**Finding the biaxial strain in the (001) plane that sets the minimum direct gap of Rb2S (antifluorite)**

The goal is a minimum direct gap of 4.121 eV for Rb2S (antifluorite), within 0.008 eV. We vary the biaxial strain in the (001) plane and calculate with G0W0@PBE in VASP 6.6.1. The structures come from an earlier relaxation with PBEsol. Calculations are available only at -1.6, -0.8, 0 and +1.6 %.

At 0 %, the result is 4.059 eV.

The result is too low. To find the direction, we run at +1.6 % and obtain 3.963 eV.

A linear estimate from the last two runs gives about −1.03 %. We run at −0.8 %, the closest setting, and obtain 4.089 eV.

The last two runs suggest, by a straight line, about −1.41 %. The closest setting we can use is −1.6 %. It yields 4.123 eV.

The target is reached within the tolerance. In total, four runs were made.